Which biaxial strain in the (110) plane brings the in-plane stress of AlPt3 (Cu3Au type) to −7.070 GPa within 0.700 GPa? HSE06 runs in VASP 6.6.1 decide it. The settings are limited to -1.6, -0.8, +0.8 and +1.6 %.

First run at −0.8 %: −3.321 GPa. Because more stretching needs more tensile stress and the current value is too high, −1.6 % is tried next. It gives −6.876 GPa. This lies within tolerance. No further runs are needed.